Crystals of space group R3c: selection by volume per atom

Which of 12 crystals of space group R3c has a volume per atom of 9.4 Å³, within 0.4 Å³? To answer this, the volume per atom is calculated for one candidate at a time with r2SCAN in the unnamed plane-wave code.

Listed below is the mean atomic mass of each candidate, known before the search.

```json
[
  {"candidate": "ZnGeO3", "mean atomic mass (u)": 37},
  {"candidate": "InBiC3N6", "mean atomic mass (u)": 40},
  {"candidate": "Ag3PO4", "mean atomic mass (u)": 52},
  {"candidate": "ZrCdO3", "mean atomic mass (u)": 50},
  {"candidate": "ScInO3", "mean atomic mass (u)": 42},
  {"candidate": "ScAlO3", "mean atomic mass (u)": 24},
  {"candidate": "ZnSnO3", "mean atomic mass (u)": 46},
  {"candidate": "SrHgBr3", "mean atomic mass (u)": 106},
  {"candidate": "AlInC3N6", "mean atomic mass (u)": 24},
  {"candidate": "VFeO3", "mean atomic mass (u)": 31},
  {"candidate": "LiSbS3", "mean atomic mass (u)": 45},
  {"candidate": "ScGaO3", "mean atomic mass (u)": 33}
]
```

Previous results show a trend within crystals of space group R3c: a higher mean atomic mass mostly goes with a larger volume per atom. The search uses this to choose.

1. For the first candidate, SrHgBr3, the volume per atom comes out as 35.8 Å³.
2. Since the result exceeds the target, the next candidate is ScGaO3, with a lower mean atomic mass of 33 u. Its result is 10.6 Å³.
3. Joining the last two results by a straight line gives a mean atomic mass of roughly 30 u for the target. With a mean atomic mass of 31 u, VFeO3 is the closest of those left, and its result is 9.9 Å³.
4. A lower mean atomic mass is needed after this high result, and ScAlO3, at 24 u, is calculated next, giving 9.8 Å³.

In total four runs were needed to find the crystal that was looked for.